Search over strain along [100] under uniaxial stress for a set band gap of BiSbTe2Se (Cm)

Goal for BiSbTe2Se (Cm): find the strain along [100] under uniaxial stress that gives a band gap of 0.297 eV, to within 0.007 eV. Runs are done in VASP at the r2SCAN+D3(BJ) level. The available settings are -2.4, -1.6, -0.8 and 0 %, and no others can be run.

First run at 0 %: 0.446 eV. Too high on the first run, which already used an extreme setting. The remaining choices all lie on one side. Trying -0.8 %: 0.398 eV.

The last two runs, joined by a straight line, put the target near -2.48 %. Next is -2.4 %, the nearest available, with 0.300 eV. Result accepted: -2.4 % gives 0.300 eV, close enough to 0.297 eV, after three runs.

All runs described above are listed below in the order they were made.

| strain (%) | band gap (eV) |
|---|---|
| 0 | 0.446 |
| -0.8 | 0.398 |
| -2.4 | 0.300 |